## Searching among crystals of two elements for a crystal with a chosen density

The aim is to find which of 11 crystals of two elements has a density of 3.4 g/cm³, within 0.5 g/cm³, calculating one candidate at a time with PET-OMat-S in UPET 0.3.1.

Below, each candidate is listed with its known mean atomic mass.

<table>
<tr><th>candidate</th><th>mean atomic mass (u)</th></tr>
<tr><td>Si3Ge5 (R3m)</td><td>55.9</td></tr>
<tr><td>In7Te10 (R32)</td><td>122.3</td></tr>
<tr><td>VW3 (Cmmm)</td><td>150.6</td></tr>
<tr><td>AuPb (NiAs type)</td><td>202.1</td></tr>
<tr><td>Si3Sn2 (R3m)</td><td>64.3</td></tr>
<tr><td>InSb (Pmmn)</td><td>118.3</td></tr>
<tr><td>AlCo (WC type)</td><td>43.0</td></tr>
<tr><td>Pd2Pt7 (P-31m)</td><td>175.4</td></tr>
<tr><td>CoAg (P4/mmm)</td><td>83.4</td></tr>
<tr><td>PbO (CsCl type)</td><td>111.6</td></tr>
<tr><td>Mg3Sn (P6_3/mmc)</td><td>47.9</td></tr>
</table>

Earlier results for crystals of two elements show that those with a higher mean atomic mass mostly have a higher density. This guides the choice among the candidates. The search begins with Si3Sn2, which gives 4.1 g/cm³. Too high. Next is Si3Ge5, whose mean atomic mass of 55.9 u is lower, with a result of 4.1 g/cm³. Since the result is too high, Mg3Sn is chosen next for its lower mean atomic mass of 47.9 u, and it gives 3.5 g/cm³. The search is complete after three runs, since this crystal meets the target.